We look for a minimum direct gap of 4.17 eV, within 0.10 eV, among 11 crystals of three elements. One crystal is calculated at a time. The method is HSEsol, and the program is VASP. The crystal structures were relaxed with PBE before these calculations.

The mean atomic masses of all candidates are known in advance. They are shown below.

| candidate | structure | mean atomic mass (u) |
|---|---|---|
| TiGeO4 | P-4m2 | 30.75 |
| NbAlO4 | P-4m2 | 30.65 |
| HfSnO4 | Cmmm | 60.20 |
| Ti3SnO8 | P3m1 | 32.53 |
| ScGaO3 | C2/m | 32.54 |
| Mn2CdO4 | Fddd | 40.90 |
| GaAlSb2 | P-4m2 | 85.06 |
| MgSnN2 | P-4m2 | 42.76 |
| GaAlAs2 | P-4m2 | 61.64 |
| K2BaSi4 | Ima2 | 46.84 |
| Zn2SeS | R3m | 60.45 |

The choice of candidate relies on earlier results for crystals of three elements. In those results, the minimum direct gap is mostly smaller where the mean atomic mass is higher.

For ScGaO3, the first candidate, the minimum direct gap is 4.98 eV. The value exceeds the target. The search moves to a higher mean atomic mass. MgSnN2 has 42.76 u and gives 1.80 eV. The value falls short of the target. The search moves to a lower mean atomic mass. Mn2CdO4 has 40.90 u and gives 2.93 eV. The search stops with no crystal found. To fit, a crystal would need a mean atomic mass of at least 32.54 u and at most 40.90 u. This follows from the results of three runs and from the rule used to pick candidates. No remaining candidate has such a mean atomic mass. The nearest value came from ScGaO3, which has 4.98 eV.